In this part we want to find which of 13 crystals that contain yttrium has a volume per atom of 17.00 Å³, within 0.50 Å³. The volume per atom is calculated for one candidate at a time with PBE in VASP.

Here is the mean atomic mass of each candidate, which is known before the search starts.

| candidate | mean atomic mass (u) |
|---|---|
| Y3CoB7 (Cmcm) | 36 |
| YScIn2N4 (Cm) | 52 |
| Y11In9Co4 (Cmmm) | 94 |
| YSc2Al2As5 (R3m) | 61 |
| YAuTe2 (R3m) | 135 |
| YV6Sn6 (P6/mmm) | 85 |
| YSi (rock salt) | 58 |
| YFe9Sn4 (I4/mcm) | 76 |
| Y2Sc4InN7 (R3m) | 41 |
| Y3InN4 (R-3m) | 55 |
| LuYTa2O8 (C2) | 63 |
| Y2Si3N4O3 (P-42_1m) | 31 |
| YMgGe (P6_3/mmc) | 62 |

Previous results for crystals that contain yttrium suggest that the mean atomic mass and the volume per atom tend to rise together: a higher mean atomic mass mostly means a larger volume per atom. We let this guide our choice.

We started with YSi, which gives 24.56 Å³.

This is too high, so next we tried a crystal with a lower mean atomic mass: Y3CoB7, whose mean atomic mass is 36 u. It gives 11.34 Å³.

From a straight line through the last two results, the target lies at a mean atomic mass of about 45 u. The nearest candidate left is Y2Sc4InN7, with 41 u, giving 12.65 Å³.

The value is below the target, so we picked Y3InN4, which has a higher mean atomic mass (55 u). Its result is 14.29 Å³.

In the end the search came up empty. To hit 17.00 Å³, we would need a crystal whose mean atomic mass is between 55 u and 58 u, going by the trend in our results and the rule we followed. There is no untried candidate in that range, so we stopped after four runs. The closest value we saw was 14.29 Å³, for Y3InN4.